Locating the pressure that yields a desired lattice parameter c for Ni3PdGe4 (Pm)

For Ni3PdGe4 (Pm), we vary the pressure until the lattice parameter c matches 5.8299 Å to within 0.0100 Å, calculated with PBEsol in Quantum ESPRESSO. No setting other than 0, 5, 10 and 15 GPa can be sampled.

At 0 GPa, the initial calculation yields 5.8720 Å. The value obtained so far is too high. It is known that pressure usually shortens the lattice parameters, so the search moves to 10 GPa and obtains 5.7426 Å.

A straight line through the last two runs reaches the target at about 3.3 GPa. The nearest available setting, 5 GPa, gives 5.8011 Å. Between the neighbouring settings 0 GPa and 5 GPa, the results enclose the target of 5.8299 Å without either falling inside the tolerance. The best available value is 5.8011 Å, obtained with 5 GPa. Interpolating linearly, the target would be reached at about 3.0 GPa.